The task is to pick, from 12 films with (10-10) faces that contain arsenic, one with a minimum direct gap of 0.30 eV, allowing 0.05 eV either way. The minimum direct gap of each candidate is calculated with PBEsol in VASP 6.6.1, one at a time. Earlier calculations already give the mean nearest-neighbour distance of each candidate, as listed in the following table.

| candidate | crystal structure | film | mean nearest-neighbour distance (Å) |
|---|---|---|---|
| Ga2SbAs(10-10) | – | 8 Å, As at the surface | 2.49 |
| Ga3AsP2(10-10) | – | 10 Å, As at the surface | 2.35 |
| GaAs(10-10) | – | 10 Å, As at the surface | 2.42 |
| Ga5InAs6(10-10) | P31m | 6.1 Å | 2.45 |
| Ga3As2P(10-10) | P6_3mc | 3.4 Å | 2.35 |
| Al2Ga3SbAs3N3(10-10) | P31m | 15.4 Å | 2.12 |
| Ga3Sb2As(10-10) | – | 11 Å, As at the surface | 2.54 |
| Ga3SbAs2(10-10) | – | 10 Å, Sb at the surface | 2.47 |
| Al4As3P(10-10) | – | 14 Å, P at the surface | 2.40 |
| Al4As3N(10-10) | – | 14 Å, N at the surface | 2.25 |
| NaSrAs(10-10) | P-62m | 6.7 Å | 2.94 |
| InAs(10-10) | wurtzite | 14.9 Å | 2.61 |

Earlier results for films with (10-10) faces that contain arsenic show that those with a larger mean nearest-neighbour distance mostly have a smaller minimum direct gap. We used this to guide our choice of candidates. Our first choice is Ga3As2P(10-10), with a calculated minimum direct gap of 1.76 eV. This is too high, so we next take a crystal with a larger mean nearest-neighbour distance: NaSrAs(10-10), whose mean nearest-neighbour distance is 2.94 Å. It gives 0.33 eV. This crystal is therefore the one we set out to find, with 0.30 eV as the target, and no further candidates needed checking.